### Search for a target band gap among films that contain oxygen

The question considered is which of 10 films that contain oxygen reaches a band gap of 2.49 eV, with a tolerance of 0.20 eV. The band gap is computed candidate by candidate, with PBEsol in VASP. The mean nearest-neighbour distance of each candidate is known from earlier calculations and is listed below.

| candidate | crystal structure | film | mean nearest-neighbour distance (Å) |
|---|---|---|---|
| TiO2(010) | Pbcn | 11.0 Å | 1.84 |
| LaO(110) | rock salt | 10.8 Å | 2.47 |
| WMoO4(010) | Cmmm | 7.0 Å | 1.94 |
| CaSO4(110) | F-43m | 9.0 Å | 1.58 |
| BSbO4(100) | I-4 | 9.6 Å | 1.53 |
| LaNbO4(001) | I4_1/a | 11.5 Å | 1.95 |
| Zr3Sn2O10(100) | – | 9 Å, Sn at the surface | 2.08 |
| NbAlO4(100) | C2/m | 5.8 Å | 1.84 |
| VSnO4(100) | Cmmm | 13.0 Å | 1.90 |
| HfSiO4(100) | P4/nbm | 10.1 Å | 1.75 |

Earlier results for films that contain oxygen show that those with a larger mean nearest-neighbour distance mostly have a smaller band gap. This guides the choice of the next candidate.

Zr3Sn2O10(100) is taken first. Its band gap comes out as 0.52 eV. This result is too low. A crystal with a smaller mean nearest-neighbour distance is therefore next. This is HfSiO4(100), with a mean nearest-neighbour distance of 1.75 Å. It gives 3.93 eV. A linear estimate from the last two results places the target near a mean nearest-neighbour distance of 1.89 Å. The closest remaining candidate is VSnO4(100), at 1.90 Å, which yields 0.25 eV. Since the result is below target, TiO2(010) is chosen for its smaller mean nearest-neighbour distance of 1.84 Å. It gives 2.64 eV. The search therefore ends with this crystal, having required four runs in total.